Can one of 13 crystals of space group P2/m reach a maximum zone-centre phonon frequency without LO shift of 657.9 cm⁻¹? A match within 20.0 cm⁻¹ counts. We test candidates one after another with MACE-MPA-0, run in MACE.

For each candidate, the mean nearest-neighbour distance comes from earlier calculations. They are listed here.

| candidate | mean nearest-neighbour distance (Å) |
|---|---|
| TaNbMo2 | 2.759 |
| Mg5CuO6 | 2.079 |
| MnFeNi3Pd3 | 2.600 |
| Al2CuPt | 2.611 |
| Y4SbClO4 | 2.417 |
| Y2Sc2AlInP6 | 2.701 |
| Hf2TiTaN4 | 2.204 |
| LuSc2InN4 | 2.274 |
| Ti5Si3Ge2 | 2.698 |
| TiTaMo2 | 2.715 |
| GaIn3Cu4O8 | 1.931 |
| RhIr3O8 | 1.977 |
| ScAlCu2O4 | 1.895 |

The choice follows a trend seen in earlier results for crystals of space group P2/m. In these crystals, the maximum zone-centre phonon frequency without LO shift mostly falls as the mean nearest-neighbour distance rises. A larger mean nearest-neighbour distance usually means a lower maximum zone-centre phonon frequency without LO shift.

1. We start with TiTaMo2. The result is 241.1 cm⁻¹.
2. To bring the value up, we need a smaller mean nearest-neighbour distance. GaIn3Cu4O8 has 1.931 Å and gives 649.5 cm⁻¹.

That is close enough to 657.9 cm⁻¹. The search among the crystals ends here.